The target is an effective hole mass of 0.914 mₑ, with a tolerance of 0.060 mₑ. There are 10 crystals of three elements to choose from. We calculate them one at a time, with PBEsol in GPAW. Here is a table of the band gap for all candidates. The values come from earlier calculations.

```
candidate	structure	band gap (eV)
BaCa2P2	Cmc2_1	0.7
Si3Sb4O12	I-43d	3.9
LaTlS2	R-3m	1.8
NaIrS2	P-3m1	1.0
AlGa2As3	Cc	0.9
TiPdGe	half-Heusler	0.7
Zr3GeO8	C2/m	2.2
Li3SbS3	R-3	2.0
CsPt2Te3	R-3m	0.6
YNbO4	P-4m2	1.7
```

We can use earlier results for crystals of three elements. In these, a larger band gap usually comes with a larger effective hole mass. So the band gap helps us choose.

The search starts at BaCa2P2. There the effective hole mass is 0.514 mₑ. This result is too low. So we pick a crystal with a larger band gap. We choose YNbO4, whose band gap is 1.7 eV. It gives 1.366 mₑ. By a straight line through the last two points, the target lies near 1.2 eV in band gap. NaIrS2 (1.0 eV) is nearest and gives 0.885 mₑ. This crystal is the one we wanted. The search ends after three runs.